### Finding a target electron affinity within films that contain arsenic

I look among 12 films that contain arsenic for one with an electron affinity of 4.1 eV within 0.1 eV, calculating each candidate in turn with HSEsol in VASP. The calculations start from structures previously relaxed with r2SCAN. I list below the band gap of each candidate, as known from earlier calculations.

```json
[
  {"candidate": "Ga2AsP(11-20)", "crystal structure": "R3m", "film": "3.9 Å", "band gap (eV)": 2.42},
  {"candidate": "RbPb2AsBr2(11-20)", "crystal structure": "P-6m2", "film": "8.6 Å", "band gap (eV)": 1.22},
  {"candidate": "InAs(11-20)", "crystal structure": "wurtzite", "film": "8.6 Å", "band gap (eV)": 1.65},
  {"candidate": "AlIn2As3(100)", "crystal structure": "I-4m2", "film": "6.3 Å", "band gap (eV)": 0.90},
  {"candidate": "Al3As2P(11-20)", "crystal structure": "P3m1", "film": "9.9 Å", "band gap (eV)": 1.52},
  {"candidate": "AlAs(110)", "crystal structure": "zinc blende", "film": "4.0 Å", "band gap (eV)": 2.68},
  {"candidate": "GaIn2SbAs2(010)", "crystal structure": "Imm2", "film": "12.9 Å", "band gap (eV)": 1.09},
  {"candidate": "In3SbAsP(010)", "crystal structure": "Imm2", "film": "8.9 Å", "band gap (eV)": 1.22},
  {"candidate": "Ga2In2SbAs3(010)", "crystal structure": "Cm", "film": "10.6 Å", "band gap (eV)": 1.18},
  {"candidate": "MgSiAs2(110)", "crystal structure": "I-42d", "film": "4.2 Å", "band gap (eV)": 1.79},
  {"candidate": "B3SbAs2(010)", "crystal structure": "Imm2", "film": "10.5 Å", "band gap (eV)": 0.67},
  {"candidate": "GaIn4As5(100)", "crystal structure": "I-4", "film": "14.2 Å", "band gap (eV)": 1.30}
]
```

My choice was guided by earlier results for films that contain arsenic. In these, a larger band gap mostly comes with a smaller electron affinity. For RbPb2AsBr2(11-20), the first candidate, I get 3.2 eV. The result is too low. I move to a smaller band gap and try B3SbAs2(010) (0.67 eV), which gives 4.5 eV. A straight line through the last two results puts the target at a band gap of about 0.84 eV. Of the remaining candidates, AlIn2As3(100) comes nearest (0.90 eV), and it gives 4.6 eV. Contrary to the rule of thumb, AlIn2As3(100) took the value further from the target. The band gap clearly does not decide everything, and I go on. Since the value is above the target, I choose Ga2In2SbAs3(010), whose band gap is larger at 1.18 eV. Its result is 4.0 eV. This crystal meets the target of 4.1 eV, which ends the search.